### Searching among crystals of space group Fm-3m that contain oxygen for a target elastic constant C44

Among 17 crystals of space group Fm-3m that contain oxygen, we search for one with an elastic constant C44 of 120.3 GPa within 3.0 GPa, calculating each candidate separately with PET-OMAD-S in UPET.

Earlier calculations give the following values of volume per atom for the candidates.

| candidate | volume per atom (Å³) |
|---|---|
| WMoO6 | 13.711 |
| K2TaVO6 | 11.677 |
| Rb2NbVO6 | 12.132 |
| Ba2NbAlO6 | 12.553 |
| ZnWPb2O6 | 12.685 |
| RbW2O6 | 13.027 |
| Rb2TaNbO6 | 13.044 |
| Ba2YNbO6 | 14.907 |
| AgW2O6 | 12.683 |
| Sr6ZrO8 | 17.041 |
| Ba2YBiO6 | 15.735 |
| Ba2YTaO6 | 14.921 |
| LiW2O6 | 12.514 |
| K2TaAsO6 | 11.525 |
| CuW2O6 | 12.506 |
| K2TaPO6 | 10.477 |
| Sr6SnO8 | 17.042 |

For crystals of space group Fm-3m that contain oxygen, earlier results show that a larger volume per atom mostly goes with a lower elastic constant C44, and the choice of candidates followed this trend. Starting with Rb2NbVO6, the calculated elastic constant C44 is 115.9 GPa. Too low, so a crystal with a smaller volume per atom is tried: K2TaVO6, at 11.677 Å³, which gives 107.5 GPa. K2TaVO6 moves the result away from the target instead of closer, so other factors besides the volume per atom matter. The search goes on. Since the value is too low, the next candidate is K2TaPO6, with a smaller volume per atom of 10.477 Å³. Its result is 155.8 GPa. A linear estimate from the last two results points to a volume per atom of about 11.359 Å³. The closest remaining candidate is K2TaAsO6, with 11.525 Å³, which gives 120.7 GPa. This is within the tolerance, and the search ended after four runs with this crystal.